At what biaxial strain in the (0001) plane does the Fermi velocity of LaPd2 (P6/mmm) reach 4.20 ×10⁵ m/s, to within 0.01 ×10⁵ m/s? Calculations with PBEsol in VASP 6.6.1 answer the question. Only certain settings are open to the calculations here, namely -2, -1, 0, +1 and +2 %.

Starting at -2 %, we obtain 3.91 ×10⁵ m/s. The search began at an extreme setting, and the result came out too low. That leaves settings on one side only. Trying 0 % next gives 4.16 ×10⁵ m/s. We are heading the right way but have not gone far enough, so +2 % comes next. It gives 4.23 ×10⁵ m/s. A straight line through the last two runs reaches the target at about +1.1 %. The nearest available setting is +1 %, which gives 4.20 ×10⁵ m/s. That is within the tolerance, so the search stops here.